Searching crystals of space group R3m for a given volume per atom

One of 14 crystals of space group R3m is to be found whose volume per atom is 13.20 Å³, to within 0.60 Å³. SevenNet-0 calculations in SevenNet treat one candidate at a time. For all candidates, the mean atomic mass is already available:

| candidate | mean atomic mass (u) |
|---|---|
| Co3Ni3Ir | 77.87 |
| BaSnO2 | 72.01 |
| InAuTeSe | 129.59 |
| Ga2In3As2P3 | 72.67 |
| ScZnInO4 | 41.31 |
| TiMoCN | 42.46 |
| SiGe2Sn | 73.01 |
| MgFe4NiO8 | 31.03 |
| AlInCd3O6 | 52.28 |
| TaSi7C8 | 29.60 |
| Al7Sb2As2P3 | 48.23 |
| ZrHfPb2O6 | 78.01 |
| Mg2Cu3O5 | 31.92 |
| Zn2Cd2SeS3 | 66.34 |

Since earlier results for crystals of space group R3m mostly pair a higher mean atomic mass with a larger volume per atom, the search is guided by the mean atomic mass.

1. The first candidate is AlInCd3O6. Its volume per atom comes out as 14.57 Å³.
2. The value exceeds the target, so the choice moves to a lower mean atomic mass. Al7Sb2As2P3 (48.23 u) gives 23.85 Å³.
3. Here the rule of thumb fails: Al7Sb2As2P3 moved the result away from the target. Mean atomic mass is not the whole story. The search goes on. Since the value is too high, the next candidate has a lower mean atomic mass: MgFe4NiO8, with 31.03 u. Result: 11.07 Å³.
4. A linear estimate puts the target at a mean atomic mass of about 33.90 u. Mg2Cu3O5, at 31.92 u, is the nearest remaining candidate and gives 11.90 Å³.
5. To raise the result, the next crystal has a higher mean atomic mass: ScZnInO4, 41.31 u, giving 13.06 Å³.

The search is over: this is the crystal sought. Total: five runs.